## Target volume per atom among crystals of space group P4/mmm that contain fluorine

The question is which of 10 crystals of space group P4/mmm that contain fluorine reaches a volume per atom of 15.089 Å³, within 0.400 Å³. I compute the candidates one by one with PBEsol in VASP.

Each candidate's mean atomic mass is known beforehand and appears below.

<table>
<tr><th>candidate</th><th>mean atomic mass (u)</th></tr>
<tr><td>GaH2F</td><td>22.7</td></tr>
<tr><td>InH2F</td><td>34.0</td></tr>
<tr><td>HfTeF2</td><td>86.0</td></tr>
<tr><td>Na2BrF</td><td>36.2</td></tr>
<tr><td>CaMgF4</td><td>23.4</td></tr>
<tr><td>KLiF2</td><td>21.0</td></tr>
<tr><td>CsRbMg2F6</td><td>38.1</td></tr>
<tr><td>InHF2</td><td>38.5</td></tr>
<tr><td>ScAgF4</td><td>38.1</td></tr>
<tr><td>AlH2F</td><td>12.0</td></tr>
</table>

Earlier results for crystals of space group P4/mmm that contain fluorine show that those with a higher mean atomic mass mostly have a larger volume per atom. I used this to choose among the candidates. InHF2 comes first, and its volume per atom is 16.335 Å³. Too high, so next comes InH2F with a lower mean atomic mass of 34.0 u, giving 15.182 Å³. This is the crystal I was looking for.